Using PBE in Quantum ESPRESSO 7.5, we calculate the density of 11 crystals that contain sodium one at a time until one reaches 5.647 g/cm³, within 0.200 g/cm³. The following table gives the mean atomic mass, already available for all candidates.

```
candidate,structure,mean atomic mass (u)
NaYO2,R-3m,36.0
NaLiCl2,R-3m,25.2
NaTaO3,P4/mbm,50.4
NaBiSeS,Pmn2_1,85.8
K2NaNb3O9,P3m1,34.9
NaAl2P,P6_222,27.0
KNaPbPN,Pmm2,62.9
NaTlI2,P4/mmm,120.3
Na3P,Fm-3m,25.0
NaBiS2,Fdd2,74.0
NaTi2BiO6,P4/mmm,42.4
```

The choice of candidates is guided by earlier results for crystals that contain sodium, in which a higher mean atomic mass usually came with a higher density. Starting with NaYO2, we obtain a density of 4.230 g/cm³. That falls short of the target, which points to a higher mean atomic mass. The next candidate is KNaPbPN (62.9 u), and it yields 3.838 g/cm³. Against the guiding tendency, KNaPbPN ends up further from the target, a reminder that the mean atomic mass is not all that counts. We carry on. As the value is too low, the next candidate should have a higher mean atomic mass. For NaBiSeS, with 85.8 u, the calculation gives 5.637 g/cm³. The value for NaBiSeS, 5.637 g/cm³, lies close enough to 5.647 g/cm³, which concludes the search after three runs.